The aim is to find the biaxial strain in the (0001) plane that brings the strain normal to the plane of TaWMoS6 (P3m1) to -0.45 % with a tolerance of 0.06 %. Calculations are carried out at the r2SCAN+D3(BJ) level in VASP. The search is restricted to the discrete settings -1.5, -0.75, +0.75 and +1.5 %.

The search begins at -1.5 %, where the value is 0.68 %.

The present value is too high. Because a crystal that is stretched in a plane usually gets thinner across it, the appropriate next setting is -0.75 %, and this yields 0.35 %.

A linear estimate from the two latest runs gives approximately +1.07 %. Running at the nearest available setting, +0.75 %, yields -0.29 %.

Moving further in the same direction, to +1.5 %, is required, as the last step did not go far enough. The result is -0.60 %.

The target of -0.45 % is bracketed by the neighbouring settings +0.75 % and +1.5 %, but both results lie outside the tolerance. The best available setting is +1.5 %, which gives -0.60 %, and a straight-line interpolation puts the target at approximately +1.14 %.